At what biaxial strain in the (0001) plane does the volume per atom of CoCu (NiAs type) reach 11.512 Å³, to within 0.010 Å³? This question is addressed here by calculations with MACE-MPA-0 in MACE 0.3.16. The set of settings at which calculations were possible is limited to 0, +0.5, +1 and +1.5 %.

At 0 %, the initial run yields 11.432 Å³. The value obtained so far is too low. Since stretching a crystal usually gives it more volume, the next run uses +1 %, which gives 11.598 Å³. The last two results, joined by a straight line, indicate a setting of about +0.48 %. The next run uses the closest available value, +0.5 %, and gives 11.514 Å³. The result is therefore within the tolerance, and the search concludes.